Search over biaxial strain in the (001) plane for CaPbTe2 (P4/mmm). Goal: band gap = 0.948 eV within 0.007 eV. Runs: PBE, VASP. Runs are available only at 0, +0.8, +1.6 and +2.4 %.

At +0.8 %: 1.066 eV. Above target, direction unknown from one point. Second run at +2.4 % gives 0.946 eV.

That meets the tolerance. No further runs needed. By interpolation, 0.948 eV falls at roughly +2.373 %.